## The Young's modulus across crystals of three elements and the crystal closest to a target

We search 8 crystals of three elements for a Young's modulus of 151.05 GPa, within 5.00 GPa, calculating one candidate after another with LDA in VASP. Earlier calculations provide the volume per atom for every candidate, listed in the following table.

\begin{tabular}{lrr}
\hline
candidate & structure & volume per atom (Å³) \\
\hline
SiGeS4 & P-4m2 & 20.4 \\
YAlO3 & cubic perovskite & 9.7 \\
Li3PSe4 & I-42m & 21.5 \\
MgZn3O4 & P-43m & 11.4 \\
GaIn2P3 & Imm2 & 23.0 \\
Zn2TeSe & P3m1 & 24.4 \\
Al3Sb2As & Imm2 & 26.5 \\
HgCdTe2 & P-4m2 & 33.4 \\
\hline
\end{tabular}

Earlier results for crystals of three elements show that those with a larger volume per atom mostly have a lower Young's modulus. We use this to choose the next candidate.

1. Starting with Li3PSe4, we get 24.44 GPa.
2. Since that is too low, we choose YAlO3, with a smaller volume per atom of 9.7 Å³, and obtain 385.79 GPa.
3. That is too high, so the next pick has a larger volume per atom: SiGeS4, at 20.4 Å³. It gives 50.80 GPa.
4. Too low, which points to a smaller volume per atom. MgZn3O4, at 11.4 Å³, gives 114.62 GPa.

After four runs, the picture is this: the rule points to a volume per atom somewhere from 9.7 Å³ to 11.4 Å³, and we have no untried candidate inside that range. The nearest result came from MgZn3O4, with 114.62 GPa.